### Which share of Pb replaced by Sn brings the lattice parameter a of CaPb3 (Cu3Au type) to its target value

Using revTPSS in VASP, we searched for the share of Pb replaced by Sn that brings the lattice parameter a of CaPb3 (Cu3Au type) to 4.8280 Å, with a tolerance of 0.0100 Å. Only the settings 0, 33.3, 66.7 and 100 % were available for runs, and no values between them have been computed.

Our starting point was 0 %, where the calculation gave 4.8907 Å. After the first run, made at an extreme of the range, came out too high, the direction of the search was fixed, and the following run at 66.7 % produced 4.7664 Å. A straight line through the last two runs reaches the target at about 34 %. The nearest available setting is 33.3 %, and the run there gave 4.8312 Å. Since this is within the tolerance, the search was complete.